For 16 films that contain silicon, the ionisation energy is computed one by one with LDA using the unnamed plane-wave code, until a value of 7.1 eV within 0.1 eV is found.

In the following table, the mean nearest-neighbour distance known from earlier calculations is shown for each candidate.

```
candidate           crystal structure    film  mean nearest-neighbour distance (Å)
Si3GeSnC3(11-20)                 P3m1   6.7 Å                               1.9181
SiGe2C(11-20)                     R3m   3.5 Å                               1.9393
SiSn2C(11-20)                     R3m   3.8 Å                               2.0419
Mg4SiGe(101)                   P4/mmm   7.2 Å                               2.6761
Si2Ge3C(100)                     Imm2   3.6 Å                               1.9860
MoSiC2(11-20)                  P6_3mc   6.1 Å                               1.8549
MgSiO3(11-20)                     R-3   4.7 Å                               1.7473
In2SiS(11-20)                     R3m   4.3 Å                               2.5014
Li2SiO3(110)                   Cmc2_1   4.6 Å                               1.6555
ZrSi3O8(010)                     Cmmm   9.4 Å                               1.7600
SiGeN2O(100)                     P2_1   4.8 Å                               1.6441
Si3Ge3Sn2C2(11-20)                R3m   3.7 Å                               2.0935
SiO2(001)                      rutile   4.0 Å                               1.6471
SiS2(110)                       I-42d   5.7 Å                               2.0379
SnSiO4(010)                      Cmmm  15.9 Å                               1.8282
Si4Ge3C(010)                       Cm   3.7 Å                               2.0624
```

Earlier results for films that contain silicon show that a larger mean nearest-neighbour distance mostly goes with a lower ionisation energy. This is used to guide the choice of candidates.

1. A first calculation is made for Si2Ge3C(100), giving 5.2 eV.
2. The value falls short of the target. Next, SiGeN2O(100) is chosen for its smaller mean nearest-neighbour distance (1.6441 Å), and 7.1 eV is obtained.

The search is ended here, since this crystal is the one sought. It was found after two runs.